Screening crystals of space group P4/nmm for a chosen value of band gap

I want to find which of 11 crystals of space group P4/nmm has a band gap of 2.075 eV, within 0.200 eV. I calculate the band gap one candidate at a time with HSE06@PBE in GPAW. The crystal structures were relaxed beforehand with r2SCAN+D3(BJ), not with the method used here. Each candidate is listed with its mean atomic mass, known beforehand.

| candidate | mean atomic mass (u) |
|---|---|
| LiHO | 8 |
| LuBiS2O | 93 |
| Bi2Te2O | 138 |
| BiBrO | 102 |
| BaO | 77 |
| LaIO | 94 |
| SrPbCl4 | 73 |
| CaPbF4 | 54 |
| SrPbF4 | 62 |
| PbO | 112 |
| SrSnBr4 | 88 |

In earlier results for crystals of space group P4/nmm, the mean atomic mass and the band gap mostly move in opposite directions, with a higher mean atomic mass usually meaning a smaller band gap. This guides my choice.

I start with SrPbF4, which gives 5.250 eV. The result is too high. Next is PbO, whose mean atomic mass is higher at 112 u, and it gives 1.954 eV. This crystal meets the target within the tolerance, and I stopped after two runs.